At which biaxial strain in the (001) plane does the volume per atom of Mo2N (I4_1/amd) come to 11.92 Å³? We accept results within 0.02 Å³. The calculations use PBEsol in VASP. The runs are limited to 0, +1.2, +2.4 and +3.6 %.

At 0 %, the first run gives 11.79 Å³.

It is known that stretching a crystal usually gives it more volume. The current value is too low, so the next setting was +1.2 %. This run gave 11.92 Å³. This is within the tolerance of the target, so the search ends.